### Screening crystals of space group Pmm2 for a target mean nearest-neighbour distance

We have 12 crystals of space group Pmm2 and want one whose mean nearest-neighbour distance is 2.438 Å, give or take 0.020 Å. The mean nearest-neighbour distance is calculated with VASP 6.6.1 at the r2SCAN level, one crystal at a time.

The table below lists the mean atomic mass of each candidate, which is already known.

```
candidate     mean atomic mass (u)
Ba2ScTaO6                    59.66
AlNi2Cu3AgSn                 70.20
Co6PdRu                      70.14
Ba2CdGeO5                    59.97
TaZn2SbAs4                   91.64
ZrTaMo2Si4                   72.05
Ti2NbCo8Cu                   60.30
YTaPb2O6                     78.03
CuIrWMo                     133.89
ZrHfSn2O6                    60.31
ZrSiSnC                      62.51
CdHg3Te3S                   141.13
```

Earlier results for crystals of space group Pmm2 show that those with a higher mean atomic mass mostly have a larger mean nearest-neighbour distance. We use this to guide our choice.

The search starts with AlNi2Cu3AgSn, for which we obtain 2.625 Å. The result is above the target, so the next candidate should have a lower mean atomic mass. We choose Ba2CdGeO5, with 59.97 u, and get 2.115 Å. A straight line through the last two results puts the target at a mean atomic mass of about 66.45 u. Of the crystals left, Co6PdRu comes nearest, with 70.14 u, and it gives 2.432 Å. That is close enough to the target of 2.438 Å, so the search ends with this crystal.